Using PBE+D4 in CP2K, we determined the biaxial strain in the (001) plane required for the mean nearest-neighbour distance of BAs (zinc blende) to equal 2.098 Å within 0.002 Å. Runs are available at 0, +1, +2 and +3 % and at no other settings.

The first calculation, at 0 %, gave 2.066 Å. The current result was too low, and given that stretching a crystal usually moves its atoms apart, the appropriate next setting was +2 %. This run returned 2.087 Å. A straight line through the last two points reaches the target at about +3.0 %. The nearest available setting is +3 %, which gave 2.098 Å. With this value inside the tolerance, the search was concluded.

All of the runs discussed so far are collected in the following table, in the sequence in which they were performed.

| strain (%) | mean nearest-neighbour distance (Å) |
|---|---|
| 0 | 2.066 |
| 2 | 2.087 |
| 3 | 2.098 |